Searching among crystals that contain oxygen for a given Debye temperature

This section seeks, among 12 crystals that contain oxygen, a crystal whose Debye temperature equals 545.83 K to within 20.00 K, with each candidate calculated in turn using HSE06 as implemented in the unnamed code.

As a starting point, the table below collects the volume per atom of each candidate, as obtained in earlier calculations.

| candidate | volume per atom (Å³) |
|---|---|
| KBaTa2O6 (Fm-3m) | 13.1 |
| CuBiO2 (R-3m) | 17.2 |
| Ca2SiGeO6 (Fm-3m) | 9.7 |
| PNO (I2_12_12_1) | 12.7 |
| InCuO2 (R-3m) | 13.7 |
| Sc2TaNbO8 (P2) | 11.6 |
| Ba4CaO5 (I4/m) | 19.7 |
| AlIrO4 (I4_1md) | 9.6 |
| K2O (antifluorite) | 21.8 |
| MgAs2O6 (C2/m) | 12.6 |
| SrPbO3 (cubic perovskite) | 15.0 |
| Rb2O (antifluorite) | 25.9 |

Previous results for crystals that contain oxygen suggest an opposing trend: where the volume per atom is larger, the Debye temperature is mostly lower, and the search draws on this. Starting with Rb2O, the calculation gives a Debye temperature of 172.00 K. The result is too low, so a candidate with a smaller volume per atom is needed, and CuBiO2, at 17.2 Å³, gives 238.05 K. Because the value is below the target, AlIrO4 is tried next, since its volume per atom of 9.6 Å³ is smaller. It returns 634.29 K. Drawing a straight line through the two most recent results places the target near a volume per atom of 11.3 Å³, so Sc2TaNbO8, the closest of those left at 11.6 Å³, is calculated next and yields 537.32 K. It follows that this is the crystal being looked for, found after four runs.